A search among crystals that contain indium for a prescribed minimum direct gap

Objective: one of 14 crystals that contain indium with a minimum direct gap of 0.781 eV, to within 0.080 eV. Method: LDA in FLEUR, one candidate per run. Structural relaxation was performed with PBE before the property calculations. The following table lists the known mean atomic mass of each candidate.

| candidate | structure | mean atomic mass (u) |
|---|---|---|
| InP | zinc blende | 73 |
| Sc3InN4 | Pm-3m | 38 |
| InTlTe2 | I4/mcm | 144 |
| GaIn3O6 | R3 | 51 |
| Al3InN4 | P3m1 | 31 |
| Sc4AlInN6 | C2/m | 34 |
| Y2GaInN4 | I-4m2 | 52 |
| Al2InSb3 | Imm2 | 89 |
| Ga3InO6 | Cm | 42 |
| ScInN2 | R-3m | 47 |
| GaInCu2S4 | I-4 | 55 |
| AlInO3 | R3m | 38 |
| YIn2N3 | P-3m1 | 60 |
| YSc2In2N5 | R3m | 48 |

Earlier results for crystals that contain indium show that a higher mean atomic mass mostly accompanies a smaller minimum direct gap. This trend guides the choice of candidates.

1. Starting with InP, the minimum direct gap is 0.230 eV.
2. The value falls short of the target. YSc2In2N5, whose mean atomic mass is lower at 48 u, is calculated next. It gives 1.651 eV.
3. Linear estimate: mean atomic mass of about 63 u. Among the remaining candidates, YIn2N3 (60 u) is nearest and yields 0.763 eV.

This crystal meets the criterion. The search ends after three runs.